# Biaxial strain in the (110) plane and the minimum direct gap of AlAs (zinc blende)

We seek the biaxial strain in the (110) plane at which AlAs (zinc blende) has a minimum direct gap of 2.48 eV, within 0.02 eV. The answer comes from r2SCAN calculations in GPAW. We can compute results at -1.6, -0.8, 0, +0.8 and +1.6 %, and at no other setting.

The first run, at 0 %, gives 2.65 eV. The result exceeds the target. We need a second point to find the direction. At +1.6 % we get 2.30 eV.

A linear estimate from the last two runs points to about +0.78 %. We run the closest setting, +0.8 %, and get 2.48 eV. The result lies within the tolerance. No further runs are needed.